To find which of 13 crystals of the CdI2 type has a density within 0.5 g/cm³ of 7.5 g/cm³, I calculated the candidates in turn with PET-OMat-S, using UPET. Here are the candidates with their mean atomic mass, which I had beforehand:

| candidate | mean atomic mass (u) |
|---|---|
| Ag2F | 78.2 |
| LiIn2 | 78.9 |
| WMo2 | 125.2 |
| Nb2C | 65.9 |
| NbW2 | 153.5 |
| Ta2C | 124.6 |
| SrSi2 | 47.9 |
| Mg2Co | 35.8 |
| Ni2Pd | 74.6 |
| BaSi2 | 64.5 |
| Ta2W | 181.9 |
| Hf2C | 123.0 |
| VCr2 | 51.6 |

The choice was guided by earlier results on crystals of the CdI2 type: those with a higher mean atomic mass mostly also have a higher density.

The first crystal I calculated was Mg2Co, which gave 3.5 g/cm³. Too low. Next I took Ni2Pd, whose mean atomic mass is higher (74.6 u), and got 9.9 g/cm³. A straight line through the last two results puts the target at a mean atomic mass of about 60.0 u. Of the crystals left, BaSi2 comes nearest (64.5 u), and it gave 4.2 g/cm³. A linear estimate from the two latest results gives a mean atomic mass near 70.3 u. I picked Nb2C, whose mean atomic mass of 65.9 u is closest, and found 7.7 g/cm³. So this is the crystal I was looking for, and I stopped after four runs.